Finding the pressure that gives GeBi4Te7 (P-3m1) the wanted density

Using rVV10 in the unnamed code, I search for the pressure at which the density of GeBi4Te7 (P-3m1) equals 7.80 g/cm³, within 0.05 g/cm³. The settings at which I am able to carry out runs are 0, 2, 4 and 6 GPa.

At 0 GPa the calculation gives 7.17 g/cm³. My result is too low at this point. Since pressure raises the density, the next setting should be 4 GPa. It gives 7.82 g/cm³. At 4 GPa the value is 7.82 g/cm³, which meets the target of 7.80 g/cm³. This took two runs.